Which share of Sb replaced by Bi gives Sb2Te3 (R-3m) a volume per atom of 35.17 Å³? A deviation of up to 0.10 Å³ is accepted. The volume per atom is calculated with rVV10 in the unnamed plane-wave code. The choice of setting is limited to 0, 25, 50, 75 and 100 %.

The first run, at 25 %, gives 34.70 Å³. That is too low. One run does not show which way to go, so we try 0 %. This gives 34.17 Å³. Assuming a straight line through the last two runs, the target falls at about 47 %. The nearest setting, 50 %, gives 35.20 Å³. The target is met at 50 %, with 35.20 Å³. That took three runs in total.